Target: a basal-plane lattice thermal conductivity at 300 K of 6.59 W/(m K), within 0.30 W/(m K). Candidates: 13 crystals that contain strontium. Method: PET-MAD-S 1.6 in UPET, one crystal per run. For each candidate the mean atomic mass is known in advance. The values are as follows.

| candidate | mean atomic mass (u) |
|---|---|
| Sr2ZnN2 (I4/mmm) | 53.73 |
| SrCaS2 (P4/mmm) | 47.95 |
| Sr2AsBr (R-3m) | 82.52 |
| SrZn2P2 (P-3m1) | 56.07 |
| SrMg2N2 (P-3m1) | 32.85 |
| Sr2PBr (R-3m) | 71.53 |
| Sr2TiO4 (I4/mmm) | 41.01 |
| NaSrAs (P-62m) | 61.84 |
| NaSrP (P-62m) | 47.19 |
| SrMg2Bi2 (P-3m1) | 110.84 |
| SrMoO4 (I4_1/a) | 41.26 |
| Sr3SeS2 (P-3m1) | 67.66 |
| SrCaO2 (P4/mmm) | 39.92 |

For crystals that contain strontium, previous results indicate that the basal-plane lattice thermal conductivity at 300 K mostly falls as the mean atomic mass rises: a higher mean atomic mass tends to mean a lower basal-plane lattice thermal conductivity at 300 K. The choice of candidate follows this trend.

1. Run 1: SrCaO2, giving 7.10 W/(m K).
2. That is above the target, so the next candidate should have a higher mean atomic mass: SrMoO4, whose mean atomic mass is 41.26 u. It gives 3.92 W/(m K).
3. Too low. We move to a crystal with a lower mean atomic mass, namely Sr2TiO4 (41.01 u), which gives 6.72 W/(m K).

This crystal meets the target of 6.59 W/(m K) within the tolerance, so it is the one we were looking for, found after three runs.